At which strain along [001] under uniaxial stress does the transverse strain of Si2GeO6 (C222) come to 0.409 %, within 0.040 %? We find out with PBE in Quantum ESPRESSO 7.5. The runs exist for -1, -0.5, +0.5 and +1 %, and for no other settings.

Run one uses -0.5 % and yields 0.213 %. Our current result is too low. Because a crystal that is stretched in one direction usually shrinks across it, we choose -1 % next. That run gives 0.425 %. We are within the tolerance now, and the search stops after two runs. An interpolation gives about -0.962 % for exactly 0.409 %.